Matching a target band gap on the k-point mesh within crystals of space group C2/m

To find which of 13 crystals of space group C2/m has a band gap on the k-point mesh of 3.21 eV within 0.10 eV, candidates are calculated one at a time with PBE+U in VASP. Zero stands for any gap under 0.1 eV. Earlier calculations give the formation energy of each candidate, as listed below.

| candidate | formation energy (eV/atom) |
|---|---|
| Rb2LiCo3F12 | -2.58 |
| Fe2CoCu3O6 | -1.10 |
| Rb2V3AgF12 | -3.01 |
| Li3TiCr3O8 | -2.60 |
| Ba2MnZn2F10 | -3.32 |
| K2Cr8O17 | -1.98 |
| RbKVF5 | -3.20 |
| RbMn2Cr2O8 | -2.04 |
| CsCo2O3 | -1.31 |
| CrFe3Ag3O8 | -1.35 |
| Ba2Mn2CoF10 | -3.33 |
| KZr2FeF11 | -3.70 |
| KLi7Mn2O6 | -1.94 |

The choice is guided by a trend seen in earlier results for crystals of space group C2/m: those with a higher formation energy mostly show a smaller band gap on the k-point mesh. Starting with K2Cr8O17, the band gap on the k-point mesh comes out at 0.00 eV. Since the value is too low, the search turns to a lower formation energy, choosing KZr2FeF11 (-3.70 eV/atom). It gives 4.01 eV. A straight line through the last two results puts the target at a formation energy of about -3.36 eV/atom. Among the crystals left, Ba2Mn2CoF10 comes nearest, at -3.33 eV/atom, and gives 3.23 eV. That matches the target of 3.21 eV, and the search stops with this crystal.